Using GPAW with PBEsol, we search for the thickness of a film with (010) faces at which the mean nearest-neighbour distance of AlB3As2P2 (Cm) equals 2.018 Å, allowing 0.003 Å. Runs can be performed at 3.4, 5.1, 6.8 and 8.5 Å, but not at any intermediate setting.

Starting at 3.4 Å, we obtain 1.957 Å. Our first choice was an extreme setting, and its result was too low. All remaining candidates therefore lie on one side, and 6.8 Å comes next, with a result of 2.026 Å. The results at 3.4 Å and 6.8 Å bracket the target. At 5.1 Å, between the two, we obtain 2.019 Å. That result meets the target of 2.018 Å within the tolerance, and we stop after three runs.

Here is the full list of runs, in the same order as they were made.

```
thickness (Å)  mean nearest-neighbour distance (Å)
3.4                                          1.957
6.8                                          2.026
5.1                                          2.019
```